A search among crystals of four elements for a chosen maximum atomic spin moment

Among 11 crystals of four elements, I wanted to find one with a maximum atomic spin moment of 0.38 μB, allowing 0.04 μB. Rather than calculating all of them, I computed the maximum atomic spin moment with LDA in GPAW for one candidate after another. The geometries come from an earlier relaxation with PBE+D3(BJ). Earlier calculations provide the density of states near the Fermi level of every candidate, and I collect them here.

| candidate | DOS within 0.2 eV of the Fermi level (states/eV per atom) |
|---|---|
| VSn2Se3S3 (P3m1) | 0.27 |
| TiMoTe2S2 (P-6m2) | 0.66 |
| VWTeS3 (P3m1) | 0.56 |
| VSnSe2S2 (C2/m) | 0.59 |
| TiVTe2Se2 (Pm) | 0.68 |
| TaReTeSe3 (P3m1) | 0.86 |
| VPtSe2S2 (P-3m1) | 0.48 |
| VReSe2S2 (P3m1) | 0.86 |
| ReWSe2S2 (P-6m2) | 0.52 |
| ZrHfVSe6 (P3m1) | 0.34 |
| TiReTe2S2 (P-6m2) | 0.85 |

For crystals of four elements, previous results indicate that the maximum atomic spin moment is mostly smaller when the density of states near the Fermi level is higher. This tells me which candidate to take next.

The search starts with TiReTe2S2. Its maximum atomic spin moment is 0.07 μB. As the value is too low, I went on to TiMoTe2S2, whose density of states near the Fermi level of 0.66 states/eV per atom is lower. The calculation gives 0.00 μB. The result for TiMoTe2S2 does not follow the rule of thumb and lies further from the target. The density of states near the Fermi level is therefore not the only factor, and I continue. Since the value falls short of the target, the next candidate should have a lower density of states near the Fermi level. I chose VPtSe2S2 (0.48 states/eV per atom) and obtained 1.23 μB. The straight line through the previous two points meets the target at a density of states near the Fermi level near 0.60 states/eV per atom. I chose VSnSe2S2, at 0.59 states/eV per atom, as the nearest remaining candidate and found 0.40 μB. With this, I have found the crystal sought. The search took four runs.